At which biaxial strain in the (111) plane does the band gap of MgO (rock salt) reach 4.20 eV, within 0.04 eV? We answer this with PBE calculations in Quantum ESPRESSO. Only -2.4, -1.2, 0, +1.2 and +2.4 % are available as settings for the runs.

We start at 0 % and get 4.47 eV. This is too high, and one run does not show which way to go, so we try -1.2 % next. It gives 4.62 eV.

The linear estimate from the last two runs points to about +2.2 %, so we run the nearest setting, +2.4 %, and get 3.95 eV. A straight line through the last two points meets the target at roughly +1.1 %. At +1.2 %, the nearest setting, we get 4.21 eV. This meets the target of 4.20 eV within the tolerance, which ends the search after four runs.